Task: find the share of F replaced by O at which the distance to the site's neighbours of AlTlF4 (P4/mmm) reaches 1.8781 Å, within 0.0040 Å. Calculations with PBEsol in Quantum ESPRESSO answer this. Runs are possible only at 0, 3.12, 6.25 and 12.5 %.

The first run, at 0 %, gives 1.7862 Å.

Run one took an extreme setting and fell short. Settings on one side are all that is left. Trying 6.25 % gives 1.8777 Å.

Close enough to 1.8781 Å. The search stops after two runs.